Screening crystals that contain oxygen for a wanted band gap

The question is which of 13 crystals that contain oxygen has a band gap of 2.183 eV, within 0.300 eV. The band gap is calculated for one candidate at a time with r2SCAN+D4 in VASP 6.6.1. The atomic positions and cell shapes were taken from a prior r2SCAN relaxation. As a guide, the mean atomic mass of all candidates is listed here.

| candidate | structure | mean atomic mass (u) |
|---|---|---|
| Si2N2O | Cmc2_1 | 20.04 |
| Ba2Bi2O5 | P2_1/c | 85.85 |
| AlGaCu2O4 | Imm2 | 35.97 |
| LaAlBi2O6 | Pmn2_1 | 67.98 |
| ZnCd3O4 | P-43m | 58.33 |
| GaCdCuO3 | P3m1 | 48.95 |
| SiCO4 | P2_1 | 17.35 |
| SiO2 | rutile | 20.03 |
| Cs2O | R-3m | 93.94 |
| Lu2Si2O7 | C2/m | 47.10 |
| MgO | rock salt | 20.15 |
| Mg5ZnO6 | P-6m2 | 23.57 |
| SiO2 | I-42d | 20.03 |

For crystals that contain oxygen, earlier results show that those with a higher mean atomic mass mostly have a smaller band gap. That helps decide which candidate to try next.

1. Starting with SiO2 (rutile), the calculated band gap is 6.483 eV.
2. Too high, so the next choice is LaAlBi2O6, whose mean atomic mass is higher at 67.98 u. The result is 2.382 eV.

That is within tolerance, so this crystal is the answer to the search.